## Searching crystals that contain oxygen for a chosen mean nearest-neighbour distance

Among 12 crystals that contain oxygen, we looked for a crystal whose mean nearest-neighbour distance came to 2.0689 Å, to within 0.0100 Å, running PET-OMAD-S in UPET for one candidate at a time.

The mean atomic mass of every candidate was already known and was listed as follows.

| candidate | structure | mean atomic mass (u) |
|---|---|---|
| Zr3HfO8 | P-4m2 | 48.3 |
| Li2TiWO6 | R3 | 34.2 |
| WMoTeO9 | P3m1 | 45.9 |
| SiSn3O8 | Immm | 42.7 |
| Zn2GePbO6 | R3 | 50.7 |
| CoBiO3 | P4mm | 63.2 |
| Sr3CdO4 | Pm-3m | 54.9 |
| CrWO6 | P4/nmm | 41.5 |
| MgZn4O5 | R3m | 36.6 |
| TaAgO3 | cubic perovskite | 67.4 |
| La3Ti2N3O4 | Immm | 51.5 |
| Zn2AgBiO4 | Pmc2_1 | 64.0 |

For crystals that contain oxygen, earlier results suggested that when the mean atomic mass was higher, the mean nearest-neighbour distance was mostly larger too. That steered the choice.

The search began with SiSn3O8, at 1.9025 Å. With the result below the target, we chose La3Ti2N3O4, which had a higher mean atomic mass at 51.5 u, and got 2.1304 Å. Joining the last two results with a straight line, we put the target at a mean atomic mass of roughly 49.1 u. We took Zr3HfO8, the closest one left at 48.3 u, and got 2.0652 Å. That result met the target, and we were done after three runs.